## The density of Si3Sn (P3m1) and the pressure needed to reach a given value

Using PBEsol in VASP, we search for the pressure at which the density of Si3Sn (P3m1) equals 3.759 g/cm³ to within 0.010 g/cm³. Here the choice is limited: a run can be performed at 0, 1.5, 3 and 6 GPa, and at no other setting.

At 6 GPa, the first calculation gives a value of 3.918 g/cm³. So far the result is too high. Physics tells us that pressure raises the density, and following that hint we move to 3 GPa, where the value comes out at 3.792 g/cm³.

The direction was right and the step too short, so we continue to 1.5 GPa and find 3.723 g/cm³. No available setting meets the target of 3.759 g/cm³. It lies between the results for 1.5 GPa and 3 GPa, which are neighbours, but both miss the tolerance. Of these, 3 GPa comes closest with 3.792 g/cm³, and linear interpolation places the target at about 2.3 GPa.